The question addressed here is at which pressure the mean nearest-neighbour distance of HfSnSe4 (P4/mmm) reaches 2.8008 Å, within 0.0020 Å, and it is answered by PBE calculations in GPAW 26.7.0. Calculations are available only at 0, 1, 2 and 4 GPa, so the answer can be given only in terms of these settings.

The search begins at 0 GPa, where the calculation yields 2.8457 Å. It is established that pressure usually brings the atoms closer together. As the value found up to this point is too high, the search continued at 1 GPa, where the calculation gave 2.8334 Å. A linear estimate based on the last two runs puts the target near 3.7 GPa. Since the closest setting available is 4 GPa, the run is made there, with a result of 2.8003 Å. No further calculation is required, as this result already lies within the tolerance.

The runs described above are collected in the table below, in the order in which they were carried out.

| pressure (GPa) | mean nearest-neighbour distance (Å) |
|---|---|
| 0 | 2.8457 |
| 1 | 2.8334 |
| 4 | 2.8003 |